We want the strain along [010] under uniaxial stress at which TiW3 (C2/m) has a uniaxial stress of 2.82 GPa, give or take 0.40 GPa. I used PET-OMat-S in UPET to find it. Any run would have to use one of -2, -1, +1 and +2 %.

I started at +1 %. That gives 2.08 GPa. Right now the value is too low. Since more stretching needs more tensile stress, I moved to +2 %. The value there is 4.17 GPa. The search ends without a match. The results for +1 % and +2 % bracket 2.82 GPa, and there is no setting between these two. Still, neither is close enough. I would report +1 %, which gives 2.08 GPa and is the closer of the two. A linear estimate puts the crossing at about +1.4 %.